The search covers 14 crystals of three elements, with the goal of an effective hole mass of 0.309 mₑ within 0.070 mₑ. One candidate at a time is calculated with PBEsol, run in VASP 6.6.1.

The table below gives the minimum direct gap of each candidate, taken from earlier calculations.

| candidate | minimum direct gap (eV) |
|---|---|
| AsNO (I2_12_12_1) | 2.85 |
| Sc2SeO2 (I4/mmm) | 2.01 |
| BaLi2S2 (P-3m1) | 2.96 |
| Si3SnC4 (Pmm2) | 1.20 |
| Si3PbC4 (Pmm2) | 1.12 |
| CsNaSe (P4/nmm) | 1.51 |
| Li5BrCl4 (R-3m) | 5.11 |
| LaLuO3 (C2/m) | 3.90 |
| ScInO3 (C2/m) | 2.94 |
| K2TeCl6 (Fm-3m) | 2.67 |
| KSnAs (P6_3mc) | 0.47 |
| BeCd2S3 (P3m1) | 1.50 |
| MgZn3O4 (Pmc2_1) | 1.21 |
| NaCaSb (P4/nmm) | 1.30 |

In earlier results for crystals of three elements, candidates with a larger minimum direct gap have mostly had a larger effective hole mass. This is used here to narrow the choice.

The first candidate is K2TeCl6, and its effective hole mass comes out as 1.742 mₑ.

As the result exceeds the target, we turn to a crystal with a smaller minimum direct gap, namely KSnAs (0.47 eV), which yields 0.304 mₑ.

Its result matches the target of 0.309 mₑ within the tolerance, so the search stops after two runs with this crystal.